Target: an effective electron mass of 0.04 mₑ, within 0.01 mₑ. Candidates: 12 crystals that contain zinc. Method: LDA in GPAW, one candidate per run. The geometries used here were relaxed with r2SCAN in an earlier step.

For each candidate, the band gap from earlier calculations is as follows:

```
candidate          band gap (eV)
Zn2BeSe2S (Imm2)            1.87
Zn2BeS3 (P3m1)              2.57
TiZnCuAgS4 (I-4)            0.57
ZnBeTe2 (Pmc2_1)            1.78
ZnCd3Se4 (Pc)               0.41
Zn3HgSe2S2 (Cm)             0.48
Zn2GeSnO6 (R3)              1.45
Zn3Te2Se (Imm2)             0.83
MgZnCd3Te5 (Cm)             0.80
MgZnSi2As4 (I-4)            1.00
ZnBeCdHgS4 (Cm)             0.62
MgZn2Hg2S5 (Imm2)           0.87
```

Earlier results for crystals that contain zinc show that a larger band gap mostly goes with a larger effective electron mass. This guides the choice.

Candidate one is ZnBeCdHgS4, at 0.12 mₑ.

Too high, so the search moves to a smaller band gap and takes Zn3HgSe2S2 (0.48 eV), which yields 0.07 mₑ.

The value exceeds the target, which points to a smaller band gap. ZnCd3Se4, with 0.41 eV, gives 0.04 mₑ.

That matches the target of 0.04 mₑ, so this is the crystal sought. The search ends after three runs.